Finding a crystal with the required Young's modulus among crystals of space group Pm

Find which of 10 crystals of space group Pm has a Young's modulus within 6.00 GPa of 34.95 GPa. Each candidate is calculated in turn, using PET-OMAD-S in UPET. For reference, earlier calculations provide the formation energy of every candidate:

| candidate | formation energy (eV/atom) |
|---|---|
| Mg2Zn2Te3S | -0.6418 |
| Ga5InAs4P2 | -0.3017 |
| GaInSbN | 0.0713 |
| Al2Ga2Sb3As | -0.1716 |
| Al2GaIn2As3P2 | -0.3224 |
| Al2In2Sb3As | -0.1107 |
| ZnCd7TeSe3S4 | -0.5780 |
| ScVSiGe | -0.5820 |
| Ge5Pb3 | 0.1947 |
| TiNb2CN2 | -1.0034 |

For crystals of space group Pm, earlier results show the Young's modulus is mostly lower where the formation energy is higher. That points the way.

Starting with Al2In2Sb3As, the calculated Young's modulus is 57.58 GPa. The result is too high, so a crystal with a higher formation energy comes next: GaInSbN, with a formation energy of 0.0713 eV/atom. It gives 37.47 GPa. We have found the crystal matching 34.95 GPa, after two runs.